Target: a volume per atom of 12.182 Å³ ± 0.009 Å³ for ZrHf2CN2 (P-3m1). The setting varied is strain along [0001] under uniaxial stress, and each run is a PET-OMat-S calculation in UPET 0.3.1. The available settings are limited to 0, +1, +2 and +3 %.

Starting at +3 %, the value obtained is 12.300 Å³. The value so far is too high. Since stretching a crystal usually gives it more volume, the next run used +2 %, which gave 12.241 Å³.

On a straight-line estimate the target falls at about +1.0 %, so the next run is at the nearest setting, +1 %. It gives 12.184 Å³. That lies close enough to 12.182 Å³, and the search stops after three runs.